This search examines 11 crystals of space group R3m for a minimum direct gap of 1.344 eV, with a tolerance of 0.040 eV. Each candidate is calculated individually with PBE+D4, using CP2K. The crystal structures used in these calculations had previously been relaxed with PBEsol. The candidates are listed below together with their mean atomic mass, which is known beforehand.

```
candidate  mean atomic mass (u)
ZnSe                      72.18
MgZn3O4                   35.56
KSe3I                     80.58
Al2Ga3As5                 63.77
Al2Ga3Sb5                 87.19
Al2Ga3P5                  41.80
Zn5SeS4                   53.41
GaAlN2                    31.18
CdZnS2                    60.48
ZnCdTe2                  108.25
AlIn3P4                   61.92
```

Among crystals of space group R3m, a higher mean atomic mass has in earlier results mostly gone with a smaller minimum direct gap, and the selection is guided accordingly.

Starting with Al2Ga3P5, one obtains a minimum direct gap of 1.863 eV. The value is above the target. A higher mean atomic mass is therefore sought, and CdZnS2 (60.48 u) is calculated next, giving 1.381 eV. It is thus the crystal that was sought, and the search ends here.